# A target band gap in sheets that contain bromine

Here's the question. We have 11 sheets that contain bromine. Which one has a band gap of 2.31 eV, within 0.07 eV? We calculate the band gap with PBE in VASP, one candidate at a time. We already know the mean nearest-neighbour distance of each candidate from earlier calculations. Here they are.

| candidate | mean nearest-neighbour distance (Å) |
|---|---|
| GdLuBr6 | 2.77 |
| MoPBr | 2.52 |
| TaBrN | 2.29 |
| WPBr | 2.52 |
| Sc2C2IBr | 2.11 |
| VBrN | 2.17 |
| LaCBr | 2.30 |
| Ge2BrN | 2.16 |
| HgSnBr6 | 2.69 |
| Cu2Te4BrCl | 2.46 |
| NbBrN | 2.29 |

In sheets that contain bromine, earlier results link the two. A larger mean nearest-neighbour distance mostly means a larger band gap. We let that steer the choice.

We start with NbBrN. Its band gap comes out at 0.00 eV.

The value is too low, so we move to a larger mean nearest-neighbour distance. We take GdLuBr6 (2.77 Å) and get 2.31 eV.

So this is the crystal we were looking for.